The aim is to find, among 10 crystals that contain rubidium, one with a longitudinal speed of sound of 3.2 km/s, within 0.1 km/s. Candidates are calculated one by one with SevenNet-0+D3(BJ) in SevenNet 0.13.0. Below is the mean nearest-neighbour distance for each candidate, as found in earlier calculations.

| candidate | structure | mean nearest-neighbour distance (Å) |
|---|---|---|
| CsRbPtI6 | F-43m | 2.984 |
| Rb3KNi2O4 | Amm2 | 2.158 |
| CsRbS | P4/nmm | 3.273 |
| RbKS | P4/nmm | 3.166 |
| RbK3Na4Te4 | P-43m | 3.338 |
| RbKNiO2 | Cmcm | 2.142 |
| RbKSn2O3 | R-3m | 2.334 |
| RbK2Nb3O9 | P3m1 | 2.095 |
| Rb2NiO2 | I4/mmm | 2.174 |
| Rb2KNb3O9 | P3m1 | 2.097 |

Among crystals that contain rubidium, a larger mean nearest-neighbour distance has mostly gone with a lower longitudinal speed of sound in earlier results. The choice follows this trend. Starting with Rb2KNb3O9 gives 5.4 km/s. Above the target. CsRbPtI6 has a larger mean nearest-neighbour distance, 2.984 Å, and gives 1.8 km/s. Below the target. RbKSn2O3 has a smaller mean nearest-neighbour distance, 2.334 Å, and gives 3.2 km/s. That matches 3.2 km/s within the tolerance. The search stops after three runs.